For BP (wurtzite), which biaxial strain in the (0001) plane gives a minimum direct gap of 2.622 eV within 0.010 eV? Calculations with PBEsol in Elk 10.4.9 answer this. The crystal structures were relaxed beforehand with PBE. Results can be obtained only for -2, -1, 0, +1 and +2 %.

First run, at 0 %: 2.691 eV.

Too high, and one point cannot show the trend. Second run at -2 %: 2.764 eV.

The last two points, joined by a straight line, hit the target near +1.9 %. Next run: +2 %. Result: 2.559 eV.

By a straight line through the last two results, the target lies at about +0.8 %. Closest setting: +1 %. It gives 2.626 eV.

The target was 2.622 eV. This result is within the tolerance, so the search stops.